Finding the pressure that gives ZrTi5 (P-6m2) a chosen density of states near the Fermi level

We look for the pressure at which ZrTi5 (P-6m2) has a density of states near the Fermi level of 0.97 states/eV per atom, within 0.01 states/eV per atom, using PBEsol in FLEUR. Keep in mind that runs can be done only at 0, 5, 10 and 20 GPa.

Starting at 0 GPa, we get 1.01 states/eV per atom. Since the first run already used a setting at the edge of the range and gave too high a value, only one direction is left. The run with 10 GPa gives 0.94 states/eV per atom. A straight line through the last two runs reaches the target at about 5.7 GPa. The nearest available setting is 5 GPa, which gives 0.97 states/eV per atom. This result is close enough to 0.97 states/eV per atom, so we stop here.